**Screening crystals that contain vanadium by Young's modulus**

Here the target is a Young's modulus of 77.54 GPa, within 10.00 GPa. There are 17 crystals that contain vanadium to choose from. We work through them one at a time with SevenNet-l3i5 in SevenNet.

Below is the formation energy for each candidate. These values come from earlier calculations.

| candidate | structure | formation energy (eV/atom) |
|---|---|---|
| Hf2Ti2VN5 | Imm2 | -1.61 |
| Ti3VMn4B4 | Amm2 | -0.48 |
| VFeIrGe | F-43m | -0.23 |
| VAlFe2 | Heusler | -0.47 |
| VCoNiSi6 | I4mm | -0.38 |
| VMoN2 | P3m1 | -0.76 |
| VZn3 | Cu3Au type | -0.05 |
| TaVN2 | Imm2 | -1.08 |
| Ta2VWP4 | P3m1 | -0.82 |
| Ta3V3C2N | P3 | -0.62 |
| Ti3V3Al2C4 | P-3m1 | -0.67 |
| TiVGe4 | F222 | -0.28 |
| HfVN2 | P-6m2 | -1.31 |
| Sc2V2CuIr | P4/mmm | -0.17 |
| VIr3 | Cu3Au type | -0.46 |
| V6AlAs | Pm-3 | -0.30 |
| ZrHf3V2Re6 | P3m1 | -0.41 |

Earlier results for crystals that contain vanadium show a pattern. Those with a higher formation energy mostly have a lower Young's modulus. This guides our choice. Our first choice is VAlFe2. The calculation gives 150.52 GPa. The result is above the target. We move to Sc2V2CuIr, with a higher formation energy of -0.17 eV/atom. Its result is 81.53 GPa. Sc2V2CuIr gives 81.53 GPa, which meets the target of 77.54 GPa. That took two runs.